This section asks which biaxial strain in the (001) plane gives ZnNiCu2 (P4/mmm) a density of 9.01 g/cm³, within 0.01 g/cm³. Each run is a PBEsol calculation in VASP. We can run calculations at -1.6, -0.8, 0, +0.8 and +1.6 %, and at no other settings.

A first calculation at 0 % yields 9.12 g/cm³.

So far the value is too high. Since stretching a crystal usually lowers its density, the next run moves to the side that this points to, with +1.6 %, and gives 9.01 g/cm³. That is within the tolerance, so the search stops here.